The aim is to identify, among 16 crystals that contain silicon, a crystal whose effective electron mass is 0.29 mₑ within 0.01 mₑ. Candidates are calculated sequentially with r2SCAN, using VASP 6.6.1. The table below lists the minimum direct gap of each candidate, taken from earlier calculations.

```
candidate      structure  minimum direct gap (eV)
Ca2TiSiO6          Fm-3m                     2.88
SrHfSi3O9          P-6c2                     5.59
HfSi2GeO8           Immm                     3.28
NbRhSi      half-Heusler                     1.07
Si2GeO6               C2                     5.58
SiGeSn2O8           C2/m                     2.27
CdSiO3               R32                     2.85
InSiCN              P3m1                     1.93
SnSiO4              Pmmm                     2.59
CuSiSbS              R3m                     1.17
Si5Ge2SnC4            R3                     0.96
CuSiBiS              R3m                     0.72
Si7SnC8            F-43m                     1.74
Si2GeSnO8           Pmmm                     3.20
Si3GeO8             P2/m                     4.81
Cu2SiSe3              Cc                     0.69
```

Earlier results show that for crystals that contain silicon the effective electron mass is mostly larger when the minimum direct gap is larger. The choice of candidates follows this trend. For the first candidate, SiGeSn2O8, the effective electron mass comes out as 0.27 mₑ. The result is too low. The next candidate therefore has a larger minimum direct gap: SnSiO4, at 2.59 eV, which gives 0.29 mₑ. The value is within the tolerance of the target, so this is the crystal that was looked for, and two runs were needed.